Target: an elastic constant C11 of 115.7 GPa, within 20.0 GPa. Candidates: 11 crystals that contain nitrogen. Method: BLYP in SIESTA, one candidate per run.

Each candidate has a volume per atom from earlier calculations. These are listed below.

<table>
<tr><th>candidate</th><th>volume per atom (Å³)</th></tr>
<tr><td>AlN (wurtzite)</td><td>10.95</td></tr>
<tr><td>Si3N4 (P6_3/m)</td><td>10.96</td></tr>
<tr><td>ScCu2IN2 (I-4m2)</td><td>15.58</td></tr>
<tr><td>TiN (rock salt)</td><td>9.98</td></tr>
<tr><td>MgTiN2 (P3m1)</td><td>11.50</td></tr>
<tr><td>AlB2PN2 (P3m1)</td><td>10.12</td></tr>
<tr><td>ZrN (rock salt)</td><td>12.62</td></tr>
<tr><td>MgZrN2 (P3m1)</td><td>13.38</td></tr>
<tr><td>NbN (rock salt)</td><td>11.31</td></tr>
<tr><td>ScN (rock salt)</td><td>11.87</td></tr>
<tr><td>Mg3ZnN (Pm-3m)</td><td>16.14</td></tr>
</table>

Previous results on crystals that contain nitrogen indicate that the elastic constant C11 is mostly lower when the volume per atom is larger. This trend directs the search.

The search starts with NbN, which gives 538.9 GPa.

Since the value is above the target, the search moves to a larger volume per atom. Mg3ZnN, at 16.14 Å³, yields 128.8 GPa.

The search ends with this crystal.